**Finding the strain along [010] under uniaxial stress at which TiO2 (C2/m) reaches a set transverse strain**

Goal: a transverse strain of 0.19 % for TiO2 (C2/m), within 0.04 %, by adjusting the strain along [010] under uniaxial stress. All runs use Buckingham in LAMMPS. Calculations can be run at -1.5, -0.75, +0.75 and +1.5 %, but not at values in between or beyond these.

Starting at +0.75 %, I get -0.18 %. So far the result has been too low. A crystal that is stretched in one direction usually shrinks across it, which is why I chose -0.75 % for the next run. The result was 0.20 %. With 0.20 % at -0.75 %, the target of 0.19 % is reached within tolerance after two runs. By interpolation between runs, the setting for exactly 0.19 % is about -0.711 %.